Which biaxial strain in the (001) plane gives Ta2NbSi6 (C222) the wanted in-plane stress

This search looks for the biaxial strain in the (001) plane at which the in-plane stress of Ta2NbSi6 (C222) comes to 5.22 GPa, within 0.60 GPa, using SevenNet-l3i5 in SevenNet. The search is limited to the settings -2, -1, +1 and +2 %.

We start at +1 % and obtain 2.81 GPa. Because more stretching needs more tensile stress, a result that is too low points to +2 % as the next setting. That run gives 5.24 GPa. The run at +2 % gives 5.24 GPa, which meets the target of 5.22 GPa. The search takes two runs. By interpolation, the runs give about +1.99 % as the setting for exactly 5.22 GPa.